The task is to locate the strain along [001] under uniaxial stress at which Ti7CoCu8 (Pmm2) reaches a uniaxial stress of -3.084 GPa, with a tolerance of 0.300 GPa. Calculations were done with PBEsol in VASP 6.6.1. Only the following settings can be checked: -3, -1.5, +1.5 and +3 %.

The first run, at -1.5 %, gives -1.575 GPa. The value so far is too high. Since more stretching needs more tensile stress, the next run moves to -3 %, which gives -3.286 GPa. Since this is within tolerance, the search ends after two runs.